At what share of O replaced by S does the electronic permittivity of Li2O (antifluorite) reach 3.55, to within 0.04? We answer this with r2SCAN calculations in the unnamed plane-wave code. Calculations are available only at 0, 25, 75 and 100 %, so the answer has to be one of these settings.

We begin at 25 % and obtain 3.08.

This is too low, and a single run does not tell us which way to move, so a second run is made at 75 %. It gives 3.53. Since this is within the tolerance of the target value, the search is complete after two runs.